Here we search among crystals. There are 13 films that contain aluminium to choose from. We want an electron affinity of 3.464 eV (within 0.080 eV). Each calculation uses GPAW with HSE06@PBE and covers one candidate. Before these calculations, each structure was relaxed with PBE.

The table below lists the band gap for each candidate. These values come from earlier calculations.

| candidate | crystal structure | film | band gap (eV) |
|---|---|---|---|
| AlGa2InP4(010) | Cm | 5.9 Å | 1.833 |
| YAlO3(11-20) | – | 11 Å, O at the surface | 5.623 |
| GaAlN2(11-20) | R3m | 4.7 Å | 2.500 |
| AlB2N3(010) | Cm | 7.9 Å | 3.607 |
| GaAlSb2(010) | Pmc2_1 | 22.7 Å | 1.062 |
| Li2AlGaO4(010) | C2/m | 5.8 Å | 4.779 |
| GaAlAs2(11-20) | R3m | 8.1 Å | 1.741 |
| AlBN2(11-20) | P3m1 | 7.2 Å | 3.634 |
| Al3GaAs3P(010) | Cm | 8.0 Å | 1.859 |
| Al4As3P(010) | Cm | 4.0 Å | 2.729 |
| AlGa3InAs5(010) | Cm | 4.1 Å | 2.283 |
| AlBAs2(11-20) | R3m | 16.7 Å | 0.931 |
| AlSb(110) | zinc blende | 15.4 Å | 1.179 |

We can use a trend seen in films that contain aluminium. Those with a larger band gap mostly have a smaller electron affinity.

We begin with AlSb(110). Its calculated electron affinity is 3.954 eV.

Above the target, so the next candidate should have a larger band gap. AlGa3InAs5(010), at 2.283 eV, gives 3.416 eV.

So this is the crystal that matches the target of 3.464 eV. The search ends.